# Selection of a crystal with a given electron affinity from films that contain aluminium

Among 12 films that contain aluminium, a crystal with an electron affinity of 4.33 eV (tolerance 0.05 eV) is sought. Each candidate is calculated separately with HSE06 in the unnamed code.

For each candidate, the band gap from earlier calculations is as follows.

```
candidate        crystal structure    film  band gap (eV)
ZnAlPS(11-20)                  R3m  17.2 Å           2.68
SrAlGaS4(101)               P4/nbm   9.2 Å           3.58
GaAlAs2(110)                 I-42d   6.0 Å           0.90
AlSiP3(001)                   Pnma   6.1 Å           1.87
AlAgO2(10-10)             P6_3/mmc   7.5 Å           2.43
SrAlGaSe4(101)              P4/nbm   9.6 Å           2.92
AlWO4(110)                    C2/m   9.7 Å           2.24
ZnAlNO(100)                 Pca2_1   8.2 Å           3.07
AlAgHg2S4(100)               I-42m   5.8 Å           3.08
AlCu2BS4(100)                  I-4   7.6 Å           2.09
GaAlSb2(110)                 I-42d   8.7 Å           1.23
Al2CuAgTe4(100)              I-42m  15.2 Å           1.29
```

In earlier results for films that contain aluminium, crystals with a larger band gap mostly had a smaller electron affinity, and this is used to direct the search.

Candidate 1: AlAgO2(10-10). Calculated electron affinity: 3.38 eV. Since the value falls short of the target, the search moves to a smaller band gap. GaAlAs2(110), at 0.90 eV, gives 4.74 eV. A straight line through the last two results puts the target at a band gap of about 1.36 eV. Of the remaining candidates, Al2CuAgTe4(100) (1.29 eV) comes nearest. It gives 4.34 eV. This is the crystal that was looked for. No further candidates are examined.